Searching crystals that contain scandium for a target elastic constant C12

One at a time, 13 crystals that contain scandium are calculated with MACE-MPA-0 in MACE until one gives an elastic constant C12 of 33.9 GPa within 6.0 GPa.

Previously calculated values of the mean nearest-neighbour distance for all candidates are collected in the table that follows.

```
candidate	structure	mean nearest-neighbour distance (Å)
ScGaCu2O4	R-3m	1.92
Sc2AlGaO6	P-6m2	1.96
ScAuS2	R-3m	2.38
Sc2TiAlO6	R32	1.87
ScRh6AsP3	P-6	2.38
ScInAg2O4	P-3m1	2.13
ScS	rock salt	2.60
KScNb2O6	P4/mmm	2.16
Sc2PtSnO6	P-6m2	2.11
Sc2Sn2O7	Fd-3m	2.10
YScSb	P4/nmm	3.09
ScTaGe2O8	I-4	1.85
ScPtSn2	P4/mmm	3.03
```

Earlier results for crystals that contain scandium indicate that those with a larger mean nearest-neighbour distance mostly have a lower elastic constant C12, which is used to guide the search.

1. We begin with ScGaCu2O4, obtaining 77.2 GPa.
2. Since the value is too high, KScNb2O6 is tried next, having a larger mean nearest-neighbour distance of 2.16 Å. It yields 106.6 GPa.
3. Against expectation, KScNb2O6 moves the result away from the target, so more than mean nearest-neighbour distance is at work. The search proceeds. Next is ScS, whose mean nearest-neighbour distance of 2.60 Å is larger. Its result is 26.5 GPa.
4. Since the value is too low, ScAuS2 is tried next, having a smaller mean nearest-neighbour distance of 2.38 Å. It yields 36.3 GPa.

This identifies the crystal sought, which concludes the search.